The task is to find the share of Ge replaced by Si at which Ge3Sn (P3m1) has a volume per atom of 23.97 Å³, to within 0.10 Å³. The calculations use PET-OMat-S in UPET. The available settings are 0, 33.3, 55.6, 88.9 and 100 %, and no others can be used for a run.

The starting run at 0 % comes out at 27.07 Å³.
The first run used a setting at one end of the range, and its value came out too high. That leaves only settings on one side, so the next run uses 33.3 %, which gives 25.95 Å³.
A straight line through the last two runs reaches the target at about 92 %. The nearest setting available is 88.9 %, and it gives 24.25 Å³.
A linear estimate from the last two runs puts the target near 98 %. We run at 100 %, the closest available setting, and get 23.93 Å³.
This is close enough to 23.97 Å³, so the search is complete after four runs.